# NbAu2 (P6/mmm): finding the biaxial strain in the (11-20) plane that gives the wanted mean nearest-neighbour distance

For NbAu2 (P6/mmm), which biaxial strain in the (11-20) plane gives a mean nearest-neighbour distance of 2.63 Å? A result within 0.01 Å counts. We find out with PBEsol in Quantum ESPRESSO. The calculations can be done at -4.5, -3, -1.5 and 0 %. No other settings are available.

The first try is at 0 %, and it gives 2.69 Å. The last value was too high. Since stretching a crystal usually moves its atoms apart, the right move is toward -3 %. The result there is 2.64 Å. That is within the tolerance, so the search stops here.